### Choice of number of layers for a target band gap in WS2 (P6_3/mmc)

For WS2 (P6_3/mmc), the band gap is to be brought to 1.37 eV, within 0.04 eV, by choice of number of layers. Each run is a calculation with LDA in FLEUR. The structures used here are those relaxed with rev-vdW-DF2. Only the following settings are available for calculation: 1, 2, 3 and 4 layers.

The search begins at 3 layers, where the value is 1.17 eV.

Too low, direction unknown. Second run at 2 layers: 1.38 eV.

The tolerance is met, so no further run is needed.